## Looking for the right volume per atom among crystals of space group I-4m2

The search here runs through 9 crystals of space group I-4m2, looking for a volume per atom of 12.2 Å³ within 0.6 Å³. Each candidate is calculated in turn with revPBE+D3(BJ), using CP2K. Known values of mean atomic mass for all candidates are collected below.

| candidate | mean atomic mass (u) |
|---|---|
| Zn5TeSe4 | 77.0 |
| Al3Ga2As5 | 59.5 |
| GeSnO4 | 42.6 |
| Ga4InAs5 | 76.8 |
| Ga4InSb5 | 100.3 |
| Sn2CO2 | 56.3 |
| Ca4SbBr2N | 57.0 |
| Hg5TeSe4 | 144.6 |
| Mg5TeSe4 | 56.5 |

Earlier results for crystals of space group I-4m2 show that those with a higher mean atomic mass mostly have a larger volume per atom as well, which helps guide the choice.

The search starts with Hg5TeSe4, which gives 30.4 Å³. Since the value is above the target, Sn2CO2 follows, its mean atomic mass of 56.3 u being lower. It returns 14.6 Å³. A linear estimate aims at a mean atomic mass of about 42.9 u, and GeSnO4, at 42.6 u, is the nearest candidate remaining. It gives 12.5 Å³. This is the crystal the search was looking for, found after three runs.